# Locating a desired value of effective electron mass among crystals that contain aluminium

Among 14 crystals that contain aluminium, a crystal with an effective electron mass of 0.95 mₑ, within 0.02 mₑ, was sought by calculating the effective electron mass of one candidate after another with LDA in Quantum ESPRESSO 7.5. The table below lists the candidates together with their band gap, taken from earlier calculations.

```
candidate,band gap (eV)
GaAlSb2 (P-4m2),0.408
Al4AsP3 (P-43m),1.119
AlAgTe2 (I-42d),1.076
AlAs (zinc blende),1.310
ScZnAlO4 (R3m),3.336
AlGa2InO6 (R3),2.867
ScAlN2 (Cm),1.219
Al5AsP4 (R3m),1.163
AlInO3 (R3c),2.628
Sc2Al3GaN6 (P3m1),0.950
Ga3AlAs4 (R3m),0.669
AlBO3 (R-3c),5.768
AlGa2Cu3O6 (C2/m),1.501
Al2GaInSe6 (Cm),1.207
```

The choice was guided by earlier results for crystals that contain aluminium, in which a larger band gap usually accompanied a larger effective electron mass.

A calculation for Ga3AlAs4, the first candidate, yields 0.04 mₑ. Too low a value calls for a larger band gap, so AlBO3, with 5.768 eV, follows and gives 0.96 mₑ. Its result meets the target of 0.95 mₑ within the tolerance, which identifies it as the crystal sought.